This entry searches 14 crystals that contain hafnium for one with a mean nearest-neighbour distance of 2.323 Å, within 0.030 Å. Candidates are calculated one by one with PBE+D3(BJ) in VASP 6.6.1. The table lists the mean atomic mass of all candidates, known beforehand.

```
candidate     structure  mean atomic mass (u)
HfTiGe2O8          Pmm2                    42
HfWS4               R3m                    82
HfTe2              C2/m                   145
HfNbSnS6           P3m1                    65
ZrHf3Te4SeS3         Cm                   109
HfSiGe2O8          Pmm2                    40
Hf2Sn2Se3S5          Cm                    83
HfVSe4             C2/m                    91
ZrHfTiSe6            Cm                    88
HfSeS              P2/m                    97
HfTiCl8             P-1                    51
HfTeSe               Cm                   128
HfTeSe              R3m                   128
ZrHfTe2S2            Pm                    98
```

Trend for crystals that contain hafnium: higher mean atomic mass, mostly larger mean nearest-neighbour distance. Used to guide the search. First candidate: Hf2Sn2Se3S5, with 2.580 Å. Too high. Next is a crystal with a lower mean atomic mass, HfTiCl8 at 51 u. Result: 2.316 Å. This crystal meets the target. Done.